Searching among crystals that contain antimony for a crystal with a chosen density

The search covers 14 crystals that contain antimony and looks for a density of 7.22 g/cm³, allowing 0.10 g/cm³. Candidates are calculated singly with PET-OMAD-S, using UPET 0.3.1.

Each candidate's mean atomic mass is already known and serves as a guide. The values are listed below.

```
candidate,mean atomic mass (u)
ZnSb (Pbca),94
Al3Sb2As (Imm2),67
Zn2SnPbSb2As2 (P1),106
B3Sb2N (P3m1),48
In4SbAs2P (P-42m),95
ScGeSbS4 (I-4m2),53
La2BiSb (P4/mmm),152
Nb2Cd3SbP3 (R3m),82
Al4Ga2Sb3As3 (Cm),70
Sc2SbAs (P4/mmm),72
In4SbAsP2 (Pm),90
NiSbS (P2_13),71
Ga4SbP3 (Amm2),62
Al3Ga3SbN5 (Cm),40
```

The choice is guided by earlier results for crystals that contain antimony, where the density is mostly higher when the mean atomic mass is higher.

The search starts with ZnSb, and the calculation gives 6.55 g/cm³. This is too low, so the next candidate should have a higher mean atomic mass. The choice is In4SbAs2P, whose mean atomic mass is 95 u, and it gives 5.45 g/cm³. Contrary to the rule of thumb, In4SbAs2P lands further from the target, so the mean atomic mass cannot be the only factor. The search goes on. With the last result too low, La2BiSb is chosen next for its higher mean atomic mass of 152 u. Its calculation gives 7.21 g/cm³. At 7.21 g/cm³, the value for La2BiSb satisfies the target of 7.22 g/cm³, so the search stops here after three runs.